# Biaxial strain in the (0001) plane required for a given density of ZnCdAsI (R3m)

The aim is to find the biaxial strain in the (0001) plane at which the density of ZnCdAsI (R3m) reaches 5.392 g/cm³, within 0.010 g/cm³. This is determined with PET-OMAD-S calculations in UPET. Runs are available at -3, -2, -1 and 0 % and at no intermediate or further settings.

A first run at 0 % results in 5.184 g/cm³. Because stretching a crystal usually lowers its density, a value that is too low indicates which side to search. The next setting was −2 %, and the result was 5.319 g/cm³. The straight line through the two most recent results crosses the target at about −3.1 %. At −3 %, the nearest setting available, the result is 5.389 g/cm³. This is sufficiently close to the target of 5.392 g/cm³, so the search ends after three runs.